Looking for a crystal with a chosen density of states near the Fermi level among films that contain barium

Among 12 films that contain barium, I searched for the one whose density of states near the Fermi level is 0.34 states/eV per atom, with a tolerance of 0.02 states/eV per atom. I calculated the density of states near the Fermi level for each candidate in turn using r2SCAN in the unnamed plane-wave code. The following table shows the mean nearest-neighbour distance of the candidates, as known from earlier calculations.

| candidate | crystal structure | film | mean nearest-neighbour distance (Å) |
|---|---|---|---|
| BaCu(10-10) | P6_3/mmc | 11.6 Å | 2.8301 |
| Ba3IrSeO5(010) | – | 12 Å, Se at the surface | 2.1909 |
| BaPdSiGe2(100) | I4mm | 4.5 Å | 2.6545 |
| BaZnGaPt(11-20) | R3m | 8.8 Å | 2.6966 |
| BaHfAs2(11-20) | R-3m | 10.0 Å | 2.8035 |
| Ba5SrAl4Si4(010) | – | 10 Å, Sr at the surface | 2.8759 |
| Ba6NO3F2(010) | C2/m | 5.9 Å | 2.5849 |
| BaIrGe(100) | P4/nmm | 6.3 Å | 2.6674 |
| Ba2CuO3(100) | Immm | 7.5 Å | 2.1176 |
| BaSi(100) | Cmcm | 9.9 Å | 2.8856 |
| Ba6Ca4Pd5O15(100) | – | 10 Å, Ca at the surface | 2.1885 |
| BaSi2(10-11) | P6/mmm | 8.7 Å | 2.7227 |

I chose the next candidate based on earlier results for films that contain barium, where a larger mean nearest-neighbour distance usually comes with a higher density of states near the Fermi level.

My first calculation was for BaSi2(10-11), with a result of 0.37 states/eV per atom. To bring the result down, I went to BaIrGe(100), which has a smaller mean nearest-neighbour distance (2.6674 Å). Its result was 0.44 states/eV per atom. With BaIrGe(100), the search moved away from the target instead of closer, so the mean nearest-neighbour distance is not all that counts. I still went on with the search. To bring the result down, I went to Ba6NO3F2(010), which has a smaller mean nearest-neighbour distance (2.5849 Å). Its result was 0.34 states/eV per atom. So this is the crystal I was searching for, and I stopped at this point.